Band gap of HfS2 (CdI2 type) as a function of biaxial strain in the plane normal to [001]

We seek the biaxial strain in the plane normal to [001] that brings the band gap of HfS2 (CdI2 type) to 0.91 eV, within 0.01 eV, using PBE+D3(BJ) calculations in the unnamed plane-wave code. The admissible settings are -3, -2.5, -2, -0.5, 0, +0.5, +1, +1.5, +2, +2.5 and +3 %, and no others.

At +3 %, the first run gives 1.01 eV. Since the first run already sat at an end of the range and came out too high, every remaining candidate lies on one side of it. Next: +1 %. Result: 0.91 eV. The target is 0.91 eV, and this result is within the tolerance. Total: two runs.